The question addressed is at which biaxial strain in the (100) plane the volume per atom of TiCo2Ni (P4/mmm) reaches 11.37 Å³, within 0.02 Å³. This is answered by PBEsol calculations in GPAW 26.7.0. Only the settings -1.6, -0.8, 0, +0.8 and +1.6 % are available for the runs.

A first run was made at 0 %, giving 11.23 Å³.

The result so far is too low. Given that stretching a crystal usually gives it more volume, the appropriate next setting is +0.8 %, and the value obtained with it is 11.31 Å³.

Drawing a straight line through the last two results gives about +1.40 % for the target. At +1.6 %, the nearest setting available, 11.38 Å³ was found.

The result lies within the tolerance of the target, and no further runs are made. In total, three runs were required.